Question: at which biaxial strain in its plane does the ionisation energy of MoTeSe (single layer) reach 5.246 eV, within 0.008 eV? I answer it with PBEsol calculations in GPAW. Runs are possible at 0, +1.2, +2.4 and +3.6 % only, so I have to work with those points.

First run at 0 %: 5.076 eV. With the first run at an end of the range and its value too low, only settings on one side remain. I tried +2.4 % and got 5.185 eV.

From a straight line through the last two runs the target should lie at about +3.7 %. At +3.6 %, the closest I can use, I get 5.242 eV. The result matches the target of 5.246 eV closely enough, so I end the search.